# Search over strain along [010] under uniaxial stress for a prescribed volume per atom of HfNbGe2O8 (C222)

To identify the strain along [010] under uniaxial stress giving a volume per atom of 12.81 Å³ (tolerance 0.01 Å³) for HfNbGe2O8 (C222), we performed PBE calculations in Quantum ESPRESSO at several settings. Runs are available at -2.4, -1.2, 0, +1.2 and +2.4 % and at no other settings.

At +1.2 %, the calculated value is 12.95 Å³.

Because stretching a crystal usually gives it more volume, a result that is too high points towards -1.2 %. The calculation at that setting gives 12.81 Å³.

With the target of 12.81 Å³ now matched within the tolerance, the search ends after two runs.